At what share of Ti replaced by Ge does the lattice parameter c of TiO2 (P6_3/mmc) reach 9.62 Å, within 0.02 Å? Calculations with PBEsol in VASP answer this. Calculations can be run at 0, 25, 50, 75 and 100 % and at no other settings.

The search starts at 75 %. The result there is 9.33 Å. Too low. A single run cannot show the direction, so 50 % is tried next. It gives 9.42 Å.

The direction was right, the distance too short. A run at 0 % gives 9.62 Å. This is within the tolerance of the target. The search ends.

Each run from the text above appears in the following table. Rows follow the order of the runs.

| share replaced (%) | c (Å) |
|---|---|
| 75 | 9.33 |
| 50 | 9.42 |
| 0 | 9.62 |